The band gap of ScAl2GaN4 (Cm) depends on the strain along [010] under uniaxial stress. We look for the strain along [010] under uniaxial stress at which it equals 3.496 eV, within 0.010 eV. All runs use r2SCAN in VASP. Only the settings -4.5, -3, -1.5 and 0 % are available for the calculations.

Step 1: run at -4.5 %. The value is 3.344 eV. A first result below the target at the outermost setting leaves only one direction open. The search therefore turns to -3 % and finds 3.433 eV.

The linear estimate is -1.9 %. Of the available settings, -1.5 % is nearest. It yields 3.499 eV. That is close enough to 3.496 eV. No further run is needed.